Search over biaxial strain in the (0001) plane for the target density of MgGeO3 (R32)

This search looks for the biaxial strain in the (0001) plane at which the density of MgGeO3 (R32) comes to 4.95 g/cm³, within 0.02 g/cm³, using rigid-ion Morse in LAMMPS. The available runs cover -2.4, -1.2, 0, +1.2 and +2.4 % and no other settings.

The search begins at 0 %, with a result of 4.92 g/cm³. The current result is too low, and stretching a crystal usually lowers its density. The next run therefore uses -2.4 % and yields 5.09 g/cm³.

Between -2.4 % and 0 % the result crosses the target, so we run at -1.2 % and get 5.00 g/cm³. The search ends without a match. -1.2 % and 0 % are adjacent settings whose results enclose the target of 4.95 g/cm³, but neither lies within the tolerance. The best result comes from 0 %, which gives 4.92 g/cm³. Interpolating linearly, the target corresponds to about -0.5 %.